A crystal with a given band gap among crystals that contain tin

We search 9 crystals that contain tin for a band gap of 0.530 eV, allowing 0.070 eV. One candidate at a time is calculated with AM05 in VASP 6.6.1. The crystal structures had been relaxed with PBEsol before these calculations. The mean atomic mass of each candidate is already known and is listed below.

| candidate | structure | mean atomic mass (u) |
|---|---|---|
| ZnAu2SnSe4 | Aem2 | 112 |
| Si4GeSn3C8 | R3m | 40 |
| AuSn2Sb2 | C2/c | 136 |
| SiGe2SnO8 | P-1 | 35 |
| ZnSnSb2 | P-4m2 | 107 |
| HfGeSn4N8 | Pm | 60 |
| AuPtSn6Bi2 | C2 | 152 |
| GeSn2N4 | P2_1/m | 52 |
| ZrSn2Pb3O9 | P4mm | 73 |

The choice of candidate rests on a trend from earlier results for crystals that contain tin. Those with a higher mean atomic mass mostly show a smaller band gap. We start with Si4GeSn3C8 and obtain 0.872 eV. The value exceeds the target. A crystal with a higher mean atomic mass is next, HfGeSn4N8 with 60 u, and it gives 0.515 eV. That meets the tolerance. The search ends here after two runs.